## Searching crystals that contain bismuth for a crystal with a wanted mean nearest-neighbour distance

This search covers 15 crystals that contain bismuth and targets a mean nearest-neighbour distance of 3.0408 Å within 0.0400 Å. The mean nearest-neighbour distance is calculated for each candidate in turn, with PET-OMat-S in UPET.

We list the known mean atomic mass for each candidate here.

| candidate | mean atomic mass (u) |
|---|---|
| Ca6SiBiN2 (Fm-3m) | 51 |
| B2BiAs (P-4m2) | 76 |
| KLaTaBiO6 (P4mm) | 66 |
| Si3Bi5 (Pm-3m) | 141 |
| SiBi7 (Pm-3m) | 186 |
| Ti4Al2BiSb (Pmm2) | 72 |
| KScTaBiO6 (P4mm) | 57 |
| Ga2InBi2P (I-4m2) | 117 |
| Sn2Bi2O7 (Fd-3m) | 70 |
| LuTi2BiO6 (P4/mmm) | 58 |
| Cs3BiSbBr9 (P3m1) | 103 |
| La4Bi3 (I-43d) | 169 |
| Ag2Bi2SeS3 (R-3m) | 101 |
| NiCuAgBi (F-43m) | 110 |
| LaBi2 (Cmce) | 186 |

Since earlier results for crystals that contain bismuth mostly pair a higher mean atomic mass with a larger mean nearest-neighbour distance, we choose candidates accordingly.

The first result, for B2BiAs, is 2.1959 Å. The value is too low, and La4Bi3, having a higher mean atomic mass of 169 u, is therefore examined. It gives 3.2982 Å. The last two results point, on a straight line, to a mean atomic mass of about 147 u. The nearest remaining crystal is Si3Bi5, with 141 u, giving 3.0445 Å. That matches the target of 3.0408 Å, so this is the crystal sought.